The strain along [100] under uniaxial stress is sought at which SbSeI (Pnma) has a volume per atom of 30.866 Å³ within 0.010 Å³. Each run is a PBE+D3(BJ) calculation in VASP. The accessible settings are limited to -0.5, 0, +0.5 and +1 %.

The first run, at 0 %, gives 30.703 Å³. With the value too low and given that stretching a crystal usually gives it more volume, the next run uses +0.5 %. It gives 30.780 Å³. By a straight line through the last two results, the target lies at about +1.06 %. Run at the nearest setting, +1 %: 30.864 Å³. The target 30.866 Å³ is met within the tolerance, which ends the search after three runs.